**Crystals that contain sulfur: a search on minimum direct gap**

We look for a crystal among 12 crystals that contain sulfur with a minimum direct gap of 1.53 eV. A deviation of up to 0.05 eV is accepted. Each candidate is calculated separately with VASP 6.6.1 at the PBEsol level. We did not relax the structures again here. They had already been relaxed with PBE.

For all candidates, the mean atomic mass is known in advance:

| candidate | mean atomic mass (u) |
|---|---|
| HgPbS2 (P3m1) | 118 |
| InCuGeS4 (I-4) | 54 |
| Na2LiGa3Se3S3 (P31m) | 50 |
| Na3AsS4 (P-42_1c) | 34 |
| Cu6Hg3As4S12 (R3) | 67 |
| Ag2GeS3 (Cc) | 64 |
| RbAu3S2 (C2/m) | 123 |
| GeSnTeS (Cm) | 88 |
| Ga4Au4TeSe6S (Amm2) | 106 |
| Al2S3 (P6_1) | 30 |
| Zn2CdSe2S (Cm) | 72 |
| AlGaIn2S6 (R3) | 52 |

Among crystals that contain sulfur, a higher mean atomic mass mostly goes with a smaller minimum direct gap. This comes from earlier results. It helps us pick the next candidate. The first candidate is Na2LiGa3Se3S3. Its minimum direct gap comes out as 1.24 eV. Below target. The next choice is Na3AsS4, with a lower mean atomic mass of 34 u. Its result is 1.43 eV. The value falls short. Al2S3 has a lower mean atomic mass, namely 30 u. We calculate it and get 3.17 eV. The search has stopped without a match. Going by the results so far and the search rule, the wanted crystal should have a mean atomic mass between 30 u and 34 u. None of the untried candidates falls in that range. The closest result was Na3AsS4's, at 1.43 eV.